## Selecting from crystals that contain aluminium by maximum lasting d-shell moment

The task: find which of 14 crystals that contain aluminium reaches a maximum lasting d-shell moment of 0.137 μB, within 0.020 μB, calculating one candidate at a time with PBEsol+DMFT in w2dynamics. The structures were relaxed beforehand with r2SCAN. The DMFT results are for the paramagnetic state at 600 K.

For each candidate, the maximum instantaneous d-shell moment is known from earlier calculations:

| candidate | structure | max. instantaneous moment of a d shell (μB) |
|---|---|---|
| Al4Co2AgRu | I4/mmm | 1.38 |
| Al3WMo2O12 | C2/m | 1.58 |
| AlCoGe | Imma | 1.33 |
| TiAlCu2 | P4/mmm | 1.70 |
| Al3W2MoO12 | C2/m | 1.61 |
| TiAl2W5 | P-4m2 | 1.60 |
| NbAl5AgW2 | Fmm2 | 1.74 |
| Nb2Al3Ni | P6_3/mmc | 1.74 |
| Al2CoCu | Cmme | 1.33 |
| VAlCo2 | P4/mmm | 1.94 |
| Al2RhIr | Heusler | 1.13 |
| Al4Ni3Ag | Cmmm | 0.93 |
| NbAl5Ni4 | P4/mmm | 1.72 |
| TaAlRu2 | Heusler | 1.43 |

In earlier results for crystals that contain aluminium, maximum instantaneous d-shell moment and maximum lasting d-shell moment mostly rise together, a larger maximum instantaneous d-shell moment coming with a larger maximum lasting d-shell moment. The next candidate is chosen accordingly. First comes Al3W2MoO12, which gives 0.682 μB. This is more than the target, which points toward a smaller maximum instantaneous d-shell moment. Al4Ni3Ag, with 0.93 μB, gives 0.041 μB. Linear estimate from the last two results: a maximum instantaneous d-shell moment of about 1.03 μB. Next is Al2RhIr, nearest at 1.13 μB, giving 0.042 μB. Too low. Moving to a larger maximum instantaneous d-shell moment, the next candidate is AlCoGe (1.33 μB), which yields 0.125 μB. This is the crystal that was looked for, and the search ends.